Which of 12 crystals that contain hafnium has a formation energy of −0.86 eV/atom, within 0.10 eV/atom, is determined with PBEsol in the unnamed code, the formation energy being calculated for one candidate at a time.

Known values of the mean atomic mass are given for all candidates in the following table.

| candidate | mean atomic mass (u) |
|---|---|
| BaHfAl2O6 (R32) | 47 |
| HfCu2P2 (P-3m1) | 74 |
| Hf3GeO8 (Cmmm) | 61 |
| HfNbAlN3 (P3m1) | 57 |
| Hf3SnO8 (Cmmm) | 65 |
| Zr3HfIn4N8 (I4mm) | 64 |
| Hf2Ta3 (C2/m) | 180 |
| ZrHf3O8 (Cmmm) | 63 |
| Zr3HfO8 (R-3m) | 48 |
| Hf2Mo (I4/mmm) | 151 |
| ZrHfIn2N4 (Imma) | 69 |
| Hf2NbVN4 (Cm) | 70 |

The choice is guided by earlier results for crystals that contain hafnium, in which those with a higher mean atomic mass mostly have a higher formation energy. The search starts with HfNbAlN3, giving −1.38 eV/atom. The value lies below the target. The next candidate, HfCu2P2, has a higher mean atomic mass (74 u) and yields −0.67 eV/atom. With a straight line through the last two results, the target is placed at a mean atomic mass of about 69 u. Of the candidates left, ZrHfIn2N4 is nearest, at 69 u, and the result is −0.79 eV/atom. A value of −0.79 eV/atom is obtained for ZrHfIn2N4, which meets the target. In total, three runs were made.